**Using the pressure to reach a given volume per atom for Ba2SiO4 (Pnma)**

Using UPET with PET-MAD-S 1.6, we search for the pressure at which the volume per atom of Ba2SiO4 (Pnma) equals 15.28 Å³ within 0.07 Å³. Calculations can only be run at the following settings: 0, 2, 4 and 8 GPa.

The first run, at 0 GPa, gives 16.02 Å³. Our value is too high. It is known that pressure lowers the volume per atom, so the search continues with 2 GPa. This gives 15.62 Å³. A linear estimate from the last two runs puts the target at about 3.7 GPa. The nearest setting we can use is 4 GPa, giving 15.28 Å³. That is within the tolerance, so the search finishes after three runs.

All of the runs mentioned in this section are set out in the table below, in order of when they were carried out.

```
pressure (GPa)  volume per atom (Å³)
0                              16.02
2                              15.62
4                              15.28
```